We search 15 crystals of four elements for one with a Debye temperature of 263.34 K, within 20.00 K, computing candidates one by one with SevenNet-l3i5+D3(BJ) in SevenNet. Each candidate's mean atomic mass is known beforehand and given below.

| candidate | mean atomic mass (u) |
|---|---|
| Ga2InCuO4 (P-6m2) | 48 |
| Si2GeSnO8 (Pm) | 31 |
| GaCu2BSe4 (I-4) | 65 |
| Na2HfZnO4 (C2/m) | 44 |
| LaLuAl2O6 (P4/mmm) | 46 |
| Ga4SbAs2P (Amm2) | 73 |
| LuScAl2O6 (P-3m1) | 37 |
| Ca4BiAsO (Cmcm) | 66 |
| Cd4SiGeO8 (P2/m) | 48 |
| BaHgAsF (P4/nmm) | 108 |
| Al4SbAs2P (Amm2) | 51 |
| Na2TaNbO6 (R3) | 42 |
| Zr2SiGeO8 (I-4m2) | 34 |
| LaMg2TaO6 (C2/m) | 46 |
| LaLu2YO6 (Pm) | 67 |

Among crystals of four elements, a higher mean atomic mass has mostly gone with a lower Debye temperature in earlier results, and the search uses this as a guide.

1. A first run on Cd4SiGeO8 yields 414.17 K.
2. The value lies above the target. Next is GaCu2BSe4, whose mean atomic mass of 65 u is higher, and it gives 258.76 K.

Here the search ends, since this is the crystal that was looked for.